We calculate the band gap of 8 crystals that contain gallium one after another, with PBE+D3(BJ) in ABINIT, until one lands within 0.10 eV of 0.71 eV. Structure relaxation precedes these calculations and uses PBEsol. The following list shows the mean atomic mass, known for all candidates.

| candidate | mean atomic mass (u) |
|---|---|
| GaInO3 (R3c) | 47 |
| AlGaIn2O6 (R3) | 42 |
| Al2Ga3As2P3 (Imm2) | 51 |
| Al9Ga2InN12 (P31m) | 28 |
| GaIn3Sb4 (P-43m) | 113 |
| GaAl3N4 (P3m1) | 26 |
| Ga3InSb4 (P-43m) | 101 |
| GaInSb2 (R3m) | 107 |

Earlier results for crystals that contain gallium show a trend: as the mean atomic mass grows, the band gap mostly falls. This trend steers the choice of the next candidate. The search begins with AlGaIn2O6, whose band gap is 2.28 eV. Since the value is too high, we choose Ga3InSb4, whose mean atomic mass is higher at 101 u. Its result is 0.00 eV. The result stays under the target. The next candidate, Al2Ga3As2P3, has a lower mean atomic mass (51 u) and gives 1.46 eV. After three runs, no candidate remains in the expected range. Judging by the results and the rule behind the search, the wanted crystal should have a mean atomic mass between 51 u and 101 u. No untried crystal lies there. The closest result comes from Ga3InSb4, with 0.00 eV.